My aim was a crystal with a surface energy of 0.68 J/m², within 0.02 J/m², chosen from 10 films that contain tellurium. I calculated each candidate's surface energy in turn with PBE in GPAW 26.7.0. Before choosing, it helps to look at the mean nearest-neighbour distance of the candidates, which earlier calculations have already supplied. The table below gathers them.

| candidate | crystal structure | film | mean nearest-neighbour distance (Å) |
|---|---|---|---|
| CdHgTeSe(11-20) | R3m | 4.6 Å | 2.663 |
| TaTe4(100) | P4/mcc | 13.2 Å | 2.896 |
| HfGeTe4(110) | Cmc2_1 | 7.7 Å | 2.730 |
| InTe(10-10) | NiAs type | 7.5 Å | 3.068 |
| ZnHgTeSe(11-20) | R3m | 8.8 Å | 2.573 |
| ZnCdTeSe(11-20) | R3m | 8.8 Å | 2.539 |
| TeO3(100) | Pnma | 13.2 Å | 1.906 |
| CuBiTeO(100) | P4/nmm | 6.1 Å | 2.386 |
| Al2TeC(11-20) | R3m | 5.5 Å | 2.106 |
| Ge2SnTe2Se(11-20) | P3m1 | 8.4 Å | 2.741 |

In earlier results for films that contain tellurium, a larger mean nearest-neighbour distance is mostly paired with a lower surface energy. I used that pattern to decide which candidate to try. I began with HfGeTe4(110) and got 0.49 J/m². Falling short of the target, I turned to a crystal with a smaller mean nearest-neighbour distance, ZnHgTeSe(11-20) at 2.573 Å. It gives 0.06 J/m². With ZnHgTeSe(11-20), the value went the wrong way despite the rule of thumb. Clearly the mean nearest-neighbour distance is not the whole story, and the search continues. Since the value is too low, I chose TeO3(100), with a mean nearest-neighbour distance of 1.906 Å, which is smaller. The result is 1.12 J/m². A straight line through the last two results puts the target at a mean nearest-neighbour distance of about 2.183 Å. Of the remaining candidates, Al2TeC(11-20) comes nearest (2.106 Å), and it gives 0.68 J/m². This crystal fits the target of 0.68 J/m², and I stopped there after four runs.